The goal is a maximum atomic spin moment of 1.794 μB, within 0.080 μB. We test 11 crystals that contain niobium one by one, using LDA in VASP. The crystal structures were relaxed with PBEsol beforehand. The table lists the density of states near the Fermi level of each candidate, taken from earlier calculations.

```
candidate         DOS within 0.2 eV of the Fermi level (states/eV per atom)
NbCrN2 (R-3m)                                                         0.535
NbMnSi2 (P2_1)                                                        0.768
TiNbCo4 (F-43m)                                                       1.525
YNbFe4 (F-43m)                                                        1.200
NbCoCu (Imma)                                                         1.318
TiNbO4 (P4/mmm)                                                       0.705
TiNbO4 (R-3m)                                                         0.706
NbMnSi2 (Pmn2_1)                                                      0.645
TiNbO4 (I-4m2)                                                        0.687
NbCrS4 (Cmmm)                                                         0.583
TiNbCrN3 (P3m1)                                                       0.501
```

Among crystals that contain niobium, those with a higher density of states near the Fermi level mostly have a smaller maximum atomic spin moment, according to earlier results. The search uses this trend.

The search begins with NbCoCu, which gives 0.000 μB.

Below the target, the search moves to a lower density of states near the Fermi level and takes NbCrN2 (0.535 states/eV per atom). This gives 1.843 μB.

This crystal matches the target of 1.794 μB. No further candidates are needed.